Searching among crystals that contain zinc for a crystal with a chosen mean nearest-neighbour distance

The aim is to find which of 8 crystals that contain zinc has a mean nearest-neighbour distance of 3.4979 Å, within 0.0100 Å, calculating one candidate at a time with revPBE+D3(BJ) in Quantum ESPRESSO 7.5. The mean atomic mass is already known for each candidate and is listed below.

| candidate | structure | mean atomic mass (u) |
|---|---|---|
| ZnSe2 | Pa-3 | 74.44 |
| ZnCl2 | P4_2/nmc | 45.43 |
| MgZnO2 | R-3m | 30.42 |
| BaZn | CsCl type | 101.36 |
| ZnS | P6_3mc | 48.72 |
| ZnSe2 | P6_3/mmc | 74.44 |
| ZnSe2 | CdI2 type | 74.44 |
| ZnTe | zinc blende | 96.49 |

The choice of candidates draws on earlier results for crystals that contain zinc, in which those with a higher mean atomic mass mostly show a larger mean nearest-neighbour distance.

A first calculation on ZnCl2 yields 2.2903 Å. Since the result is too low, BaZn is chosen next for its higher mean atomic mass of 101.36 u, and it gives 3.4917 Å. The search is complete after two runs, since this crystal meets the target.